We have 11 crystals that contain indium. We look for one with a Young's modulus of 45 GPa, within 6 GPa. Each candidate is calculated separately with SevenNet-0, using SevenNet.

Each candidate's formation energy is known from earlier calculations and is shown in the table.

```json
[
  {"candidate": "Al3InSbAs3", "structure": "Ima2", "formation energy (eV/atom)": -0.347},
  {"candidate": "Zn3In2GeO8", "structure": "Cm", "formation energy (eV/atom)": -1.560},
  {"candidate": "GaIn5As2N4", "structure": "P31m", "formation energy (eV/atom)": 0.122},
  {"candidate": "GaInSb2", "structure": "F-43m", "formation energy (eV/atom)": -0.119},
  {"candidate": "In5As3P2", "structure": "R3m", "formation energy (eV/atom)": -0.220},
  {"candidate": "InFeCo2", "structure": "Heusler", "formation energy (eV/atom)": 0.044},
  {"candidate": "AlInBiSb", "structure": "R3m", "formation energy (eV/atom)": -0.031},
  {"candidate": "In6SbAs2P3", "structure": "P31m", "formation energy (eV/atom)": -0.184},
  {"candidate": "Sc3InO6", "structure": "R3", "formation energy (eV/atom)": -3.064},
  {"candidate": "ScNbInC", "structure": "P6_3mc", "formation energy (eV/atom)": -0.602},
  {"candidate": "YInN2", "structure": "C2/m", "formation energy (eV/atom)": -0.765}
]
```

To choose, we look at earlier results for crystals that contain indium. There, a lower Young's modulus mostly goes with a higher formation energy.

The search begins with Al3InSbAs3, which gives 60 GPa.

The value is above the target. The next candidate should have a higher formation energy. We take GaInSb2, whose formation energy is -0.119 eV/atom. The result is 34 GPa.

By a linear estimate, the target needs a formation energy of about -0.215 eV/atom. The nearest crystal left is In5As3P2, with -0.220 eV/atom. Its value is 53 GPa.

This is too high. So we pick a crystal with a higher formation energy: In6SbAs2P3, with -0.184 eV/atom. It gives 48 GPa.

This crystal is the one we were looking for.